The question here is which biaxial strain in the (001) plane gives ZnIn2Se4 (I-4) a volume per atom of 26.67 Å³, within 0.05 Å³. It is answered by a series of PET-OMAD-S calculations in UPET 0.3.1. Calculations are available only at the settings -2, -1, 0, +1 and +2 %.

The initial run is made at 0 % and gives 26.45 Å³. At this stage the value was too low. It is known that stretching a crystal usually gives it more volume. The search therefore turned to +1 %, and the result was 26.70 Å³. This meets the target of 26.67 Å³ within the tolerance, and the search concludes after two runs. Exactly 26.67 Å³ would correspond, by interpolation between the runs, to about +0.88 %.